The task is to find, among 15 crystals of space group R-3m, a crystal whose bulk modulus is 69.26 GPa within 7.00 GPa. The calculations use MACE-MPA-0+D3(BJ) in MACE. They are done one candidate at a time.

For each candidate, earlier calculations provide the volume per atom. These values are collected below.

```
candidate,volume per atom (Å³)
NaTlSe2,24.6
YSc4N5,11.9
Li7Au2N3,11.2
GaIn3Cd2O8,13.5
MgAl2Se2S2,22.2
SiGe5N8,9.7
Ga3InCd2O8,12.2
Y2AlGa2N5,11.1
Si4BiSb3O14,10.7
MnBi2Te2Se2,27.9
Y3Sc4N7,12.6
Hf5SiN8,12.1
P2Te2Se,23.2
GaCuS2,18.8
CsLaTe2,42.6
```

Among crystals of space group R-3m, a larger volume per atom mostly goes with a lower bulk modulus. Earlier results show this. It guides which candidate to try next.

We start with SiGe5N8. The result is 218.43 GPa.

The result is too high. NaTlSe2 has a larger volume per atom, namely 24.6 Å³. It comes out at 39.19 GPa.

Drawing a straight line through the last two results gives about 22.1 Å³ for the volume per atom. Of those left, MgAl2Se2S2 (22.2 Å³) is nearest: 51.65 GPa.

Linear estimate from the last two results: volume per atom about 18.8 Å³. Closest remaining candidate GaCuS2 (18.8 Å³) gives 81.25 GPa.

The search ends here without a match. From the results so far and the rule that guided the search, the wanted crystal should have a volume per atom between 18.8 Å³ and 22.2 Å³. None of the untried candidates has a volume per atom in that range. The closest result was that of GaCuS2, at 81.25 GPa.